### Finding a crystal with a chosen work function among sheets that contain iron

Which of 13 sheets that contain iron has a work function of 5.30 eV, within 0.10 eV? We calculate the work function one candidate at a time with PBE in SIESTA.

Earlier calculations provide the mean nearest-neighbour distance for every candidate, as summarised below.

```
candidate  mean nearest-neighbour distance (Å)
FePS3                                    2.159
FeCoO4                                   1.883
FeBr2                                    2.635
MnFeBr4                                  2.665
FeCuO4                                   1.860
NbFeS4                                   2.351
FeCl2                                    2.479
MnFeF4                                   2.121
FeCuCl4                                  2.431
FeClO                                    2.122
FeI2                                     2.835
FeNiO4                                   1.881
FeRhO4                                   1.915
```

For sheets that contain iron, earlier results indicate that the work function is mostly smaller where the mean nearest-neighbour distance is larger, and the search made use of this. We begin with FeCuCl4, which gives 6.33 eV. The value exceeds the target, so the next candidate has a larger mean nearest-neighbour distance. This is MnFeBr4, with 2.665 Å, and it gives 5.26 eV. The search thus ends with this crystal as the one that was sought.